Among 14 crystals that contain germanium, the task is to find one with a minimum direct gap of 0.847 eV, within 0.100 eV. The minimum direct gap is calculated with PBE in Quantum ESPRESSO 7.5, one candidate at a time. Earlier calculations give the mean nearest-neighbour distance of each candidate, as listed below.

| candidate | mean nearest-neighbour distance (Å) |
|---|---|
| Ga2Ge2O7 (Fd-3m) | 1.93 |
| Zn4GeO5 (R3m) | 2.01 |
| ZnGeSn2O4 (Cm) | 2.06 |
| GeO2 (C2/m) | 1.82 |
| GeC2O6 (C222) | 1.43 |
| Si3GeO8 (P-4) | 1.64 |
| TaInGe2O6 (P4/mmm) | 2.13 |
| TiBe2GeO6 (R3) | 1.66 |
| GePb2Se3 (P-3m1) | 2.98 |
| ZrSiGe2O6 (Amm2) | 1.82 |
| HfGeO4 (P-42_1m) | 1.95 |
| Zr3GeO8 (Amm2) | 1.97 |
| Si5Ge (P3m1) | 2.37 |
| MgCd2GeO4 (Amm2) | 2.04 |

Earlier results for crystals that contain germanium show that those with a larger mean nearest-neighbour distance mostly have a smaller minimum direct gap. This guides the choice of candidates.

1. Starting with GeO2, the calculated minimum direct gap is 1.599 eV.
2. That is too high. A candidate with a larger mean nearest-neighbour distance is needed, so Zn4GeO5 (2.01 Å) comes next and gives 0.819 eV.

This is the crystal the search was looking for.